Progress on finding the shear strain between [1-100] and [0001] that gives GaN (wurtzite) the wanted minimum direct gap

For GaN (wurtzite) we set out to find the shear strain between [1-100] and [0001] at which its minimum direct gap reaches 3.06 eV, within 0.01 eV, by calculation with mBJ in VASP 6.6.1. Before these calculations, the crystal structures had been relaxed with PBEsol. The calculations could only be carried out at 0, +1.5, +3 and +4.5 %, so the answer has to be read from these settings.

The search opened with a run at 0 %, which gave 3.13 eV.

Since the first result was too high and had come from a setting at the edge of the range, every remaining candidate lay on a single side of it. The search moved to +3 %, and this run gave 3.06 eV.

The result matches the target of 3.06 eV within the tolerance, and with two runs made the search was finished.